Finding the strain along [111] under uniaxial stress that gives BP (zinc blende) a target volume per atom

At what strain along [111] under uniaxial stress does the volume per atom of BP (zinc blende) reach 11.13 Å³, within 0.02 Å³? We answer this with PBEsol calculations in Quantum ESPRESSO 7.5. Only -4.5, -3, -1.5 and 0 % can be used as settings for the runs.

The run at 0 % comes out at 11.55 Å³. The current value is too high. As stretching a crystal usually gives it more volume, -3 % is the sensible next step, and it gives 11.27 Å³. Linearly, the target should lie near -4.5 %. The closest setting available is -4.5 %, and it gives 11.14 Å³. Close enough to 11.13 Å³, so the search is complete.